### A target density among crystals that contain tellurium

This search covers 11 crystals that contain tellurium. The goal is a density of 6.481 g/cm³, within 0.080 g/cm³. Each candidate is calculated in turn with PBEsol in Quantum ESPRESSO 7.5. For every candidate, the mean atomic mass is already available. The list follows.

| candidate | structure | mean atomic mass (u) |
|---|---|---|
| MgHg2Te2S | Imm2 | 118.79 |
| Li2CdGeTe4 | I-42m | 88.66 |
| Hg5TeSe4 | I-4m2 | 144.64 |
| WMoTeO9 | P2/m | 45.95 |
| ZnCdHgTe3 | P3m1 | 126.86 |
| ScTe | zinc blende | 86.28 |
| Zn3Te2Se | P-3m1 | 88.39 |
| Zn3Hg3Te5S | P3m1 | 122.33 |
| Cd2TeSe | Pmc2_1 | 107.85 |
| ZnCuTeS | R3m | 72.15 |
| Ge2BiSb3Te8 | C222 | 124.31 |

Earlier results for crystals that contain tellurium show a trend. Those with a higher mean atomic mass mostly have a higher density. This trend guides the choice of candidates.

1. The first crystal tried is WMoTeO9, with a density of 5.149 g/cm³.
2. The result is below the target. The next candidate should have a higher mean atomic mass. That is ScTe, at 86.28 u, which gives 4.271 g/cm³.
3. The result for ScTe moved away from the target, against the rule of thumb. So the mean atomic mass is not all that counts. The search goes on. Because the last value is too low, the next candidate should have a higher mean atomic mass. Hg5TeSe4, at 144.64 u, is chosen and yields 7.995 g/cm³.
4. The last two results, joined by a straight line, suggest a mean atomic mass of about 120.91 u. Zn3Hg3Te5S is nearest among those left, at 122.33 u. It gives 6.838 g/cm³.
5. The linear estimate for the mean atomic mass is about 115.45 u. Of the remaining crystals, MgHg2Te2S is closest, at 118.79 u. The value is 6.458 g/cm³.

The result is within the tolerance of the target. This crystal is the answer, found after five runs.